This search looks for a crystal with a change in volume per atom of −0.370 %, within 0.090 %, among 11 oxygen-doped crystals. Each candidate in turn gets an LDA calculation in VASP. The table below collects the distance to the site's neighbours of the candidates from earlier calculations.

| candidate | crystal structure | defect | mean distance to neighbours (Å) |
|---|---|---|---|
| ZnGeN2 | R3m | O-doped, cell of 28 atoms | 2.06 |
| YSc2AlN4 | Pmmm | O-doped, cell of 32 atoms | 2.26 |
| HfWN | P31m | O-doped, cell of 27 atoms | 2.15 |
| Ga2PN | P-4m2 | O-doped, cell of 32 atoms | 2.13 |
| Ge2SiN4 | Pm | O-doped, cell of 28 atoms | 1.88 |
| ZrTiN2 | R-3m | O-doped, cell of 32 atoms | 2.25 |
| KWN2F | P4/mmm | O-doped, cell of 30 atoms | 1.88 |
| Ag2F | CdI2 type | O-doped, cell of 27 atoms | 2.31 |
| Hf2InC | P6_3/mmc | O-doped, cell of 32 atoms | 2.25 |
| WMoC2 | P-3m1 | O-doped, cell of 36 atoms | 2.23 |
| ScGaN2 | R-3m | O-doped, cell of 28 atoms | 2.22 |

The choice follows a trend in earlier results for oxygen-doped crystals: where the distance to the site's neighbours is larger, the change in volume per atom is mostly smaller.

First, we calculate O-doped WMoC2 and obtain −0.171 %. To bring the result down toward the target, we choose a larger distance to the site's neighbours: O-doped YSc2AlN4 with 2.26 Å, giving −0.373 %. The search therefore ends with this crystal as the one sought.